Target: a band gap of 0.54 eV (tolerance 0.09 eV) among 11 crystals of space group R-3m. I run WC in SIESTA 5.4.2 on one candidate after another.

The mean atomic mass of each candidate, known before the search:

| candidate | mean atomic mass (u) |
|---|---|
| K4CdAs2 | 59.81 |
| Sr2SO | 55.82 |
| MnS | 43.50 |
| TiCuO2 | 35.85 |
| Pb2SeS | 131.36 |
| Y4Se3 | 84.65 |
| NaCoO2 | 28.48 |
| Sr2Pt3O8 | 68.34 |
| TaAl | 103.97 |
| Zn2Al3GaO8 | 29.24 |
| NiCu | 61.12 |

Among crystals of space group R-3m, a higher mean atomic mass has mostly gone with a smaller band gap in earlier results, so I let the mean atomic mass guide my choice.

Run 1 is NaCoO2, giving 0.74 eV.

Above target, so I go to Zn2Al3GaO8, with a higher mean atomic mass of 29.24 u, and get 3.57 eV.

Zn2Al3GaO8 does not follow the guide: its result is further off. So mean atomic mass is not the only thing that matters, and I continue. Since the value is too high, I pick TaAl, whose mean atomic mass is higher at 103.97 u. Result: 0.00 eV.

Linear estimate: a mean atomic mass of about 92.67 u. Among the remaining crystals Y4Se3 comes closest at 84.65 u. It gives 0.00 eV.

That is below the target. I move to a lower mean atomic mass and take Sr2Pt3O8 (68.34 u), which gives 0.46 eV.

Sr2Pt3O8 meets the target with 0.46 eV, after five runs.